Finding the biaxial strain in the (001) plane that gives SrZnCuGe2 (I-4m2) a target volume per atom

We want to find the biaxial strain in the (001) plane at which SrZnCuGe2 (I-4m2) has a volume per atom of 18.991 Å³, to within 0.030 Å³, using PBEsol in Quantum ESPRESSO 7.5. Only the settings -0.75, 0, +0.75 and +1.5 % are available for runs, so the search is limited to these.

A first run at 0 % comes out at 18.604 Å³. Our current value is too low. Physics points the way here: stretching a crystal usually gives it more volume. Following that, we moved to +0.75 % and obtained 18.794 Å³.

Drawing a straight line through the last two results puts the target near +1.53 %, so we run at +1.5 %, the closest setting available, and get 18.982 Å³. This lies within the tolerance of the target, so the search ends here, after three runs.